For Mo (bcc), the biaxial strain in the (001) plane is varied until the volume per atom comes to 16.114 Å³, within 0.030 Å³. The calculations use PW91 in VASP 6.6.1. Runs are possible at -1.6, -0.8, 0, +0.8 and +1.6 % only.

The first run, at 0 %, gives 15.857 Å³. Value too low. The correction follows from the fact that stretching a crystal usually gives it more volume, so +1.6 % is run next and gives 16.196 Å³. Next is +0.8 %, between 0 % and +1.6 %, whose results enclose the target. It gives 16.028 Å³. No setting meets the tolerance. +0.8 % and +1.6 % are neighbours and bracket the target of 16.114 Å³, but neither result is close enough. The closest is +1.6 %, with 16.196 Å³. Linear interpolation between the two reaches 16.114 Å³ at about +1.21 %.

The following table gives all runs in the order in which they were carried out.

```
strain (%)  volume per atom (Å³)
0                         15.857
1.6                       16.196
0.8                       16.028
```